This brief records a search for the strain along [11-20] under uniaxial stress that brings the volume per atom of Ge (P6_3/mmc) to 22.63 Å³, to within 0.01 Å³, using PBEsol as implemented in VASP. Calculations are available only at the following settings: -1, -0.5, 0, +0.5 and +1 %.

The run at 0 % returns 22.77 Å³. At this stage the result is too high. It is known that stretching a crystal usually gives it more volume. The search therefore moves to -0.5 %, where the value is 22.70 Å³. A linear estimate from the last two results places the target near -1.00 %. At -1 %, the closest setting available, the value is 22.63 Å³. The value is sufficiently close to the target of 22.63 Å³, and the search is complete after three runs.